We search 9 crystals that contain arsenic for a band gap of 1.921 eV, allowing a tolerance of 0.060 eV. Each candidate is treated individually with GPAW at the rSCAN level. The geometries used here were obtained from an earlier relaxation with LDA.

The table below lists the previously known mean atomic mass of each candidate.

```
candidate           mean atomic mass (u)
BeGeAs2 (R3m)                      57.87
Ga2In4As3P3 (Cm)                   76.37
Al2AsP (P3m1)                      39.96
GaAlAs2 (R3m)                      61.64
Ga3Sb2As (I-4m2)                   87.94
GaAlAs2 (Cm)                       61.64
Ga2InAs3 (Imm2)                    79.84
Al3Ga3Sb5As (P3m1)                 81.15
Al2SbAs (R3m)                      62.66
```

As earlier results for crystals that contain arsenic show, candidates whose mean atomic mass is higher usually have a band gap that is smaller. The search is steered by this trend.

We begin with Al3Ga3Sb5As, for which the band gap comes out as 0.000 eV.

This result is too low, so a crystal with a lower mean atomic mass is chosen next: Al2AsP, with a mean atomic mass of 39.96 u. It gives 1.938 eV.

Its result meets the target of 1.921 eV, so this is the crystal that was looked for.